# Screening crystals that contain titanium by density of states near the Fermi level

The target is a density of states near the Fermi level of 0.68 states/eV per atom, with a tolerance of 0.04 states/eV per atom, among 12 crystals that contain titanium. Each candidate is calculated separately with PBE in GPAW.

Earlier calculations give the mean nearest-neighbour distance for every candidate, listed below.

```
candidate,mean nearest-neighbour distance (Å)
TiAl2Ru2W (Imm2),2.62
TiMoCN (R3m),2.13
MgTiOs2C4 (P4mm),1.75
HfTiSi2 (Cmmm),2.65
Ti2SiC (Pmmn),2.19
TiAl2 (Cmmm),2.73
TiAlCoCu (Pmmm),2.53
ZrTi2WSi4 (Pm),2.51
Ba2TiMoO6 (Fm-3m),2.19
TiNi (CsCl type),2.61
TiCuRu2 (P4/mmm),2.62
TiTa (CsCl type),2.83
```

For crystals that contain titanium, earlier results link a larger mean nearest-neighbour distance to a higher density of states near the Fermi level in most cases. This is used to pick the next candidate.

The search begins with TiMoCN, which gives 0.40 states/eV per atom.

The last result lies below the target. Going to a larger mean nearest-neighbour distance, the choice is Ti2SiC with 2.19 Å, giving 0.40 states/eV per atom.

Too low. The next candidate is TiAlCoCu, whose mean nearest-neighbour distance is larger at 2.53 Å, and it gives 0.80 states/eV per atom.

Linearly, the last two results point to a mean nearest-neighbour distance near 2.43 Å. The next candidate is ZrTi2WSi4, whose mean nearest-neighbour distance of 2.51 Å is nearest, and it gives 0.54 states/eV per atom.

The closest we got was 0.80 states/eV per atom for TiAlCoCu. Based on the computed values and the rule the search followed, the mean nearest-neighbour distance we are looking for should lie between 2.51 Å and 2.53 Å. There is no untried candidate in that range, so the search stops here.